### On the strain along [001] under uniaxial stress required for a given density of CuWO4 (P-1)

At what strain along [001] under uniaxial stress does the density of CuWO4 (P-1) reach 7.739 g/cm³, to within 0.007 g/cm³? This question is addressed here by calculations with SOGGA in VASP. The set of settings at which calculations were possible is limited to 0, +1, +2 and +3 %.

The first calculation, at +2 %, gives 7.787 g/cm³.

Given that the present result is too high, and given that stretching a crystal usually lowers its density, the appropriate next setting is +3 %. It gives 7.737 g/cm³.

This value meets the target of 7.739 g/cm³ within the tolerance, so no further runs are required.

An interpolation between the runs places the exact value of 7.739 g/cm³ at approximately +2.96 %.